For HgTe (zinc blende), we look for the share of Hg replaced by Cd at which the lattice parameter a equals 6.4935 Å to within 0.0010 Å. Each run uses PBEsol in the unnamed plane-wave code. The setting can take the values 0, 25, 50, 75 and 100 %, and runs at intermediate settings are not possible.

The search begins at 100 %, which gives 6.4890 Å. Run one was made at the edge of the available settings. Its value was too low, which leaves settings on one side only. Setting 50 % comes next and gives 6.5013 Å. Drawing a straight line through the last two points gives about 82 %. The nearest setting we can use, 75 %, yields 6.4940 Å. That meets the target of 6.4935 Å within the tolerance. The search ends after three runs.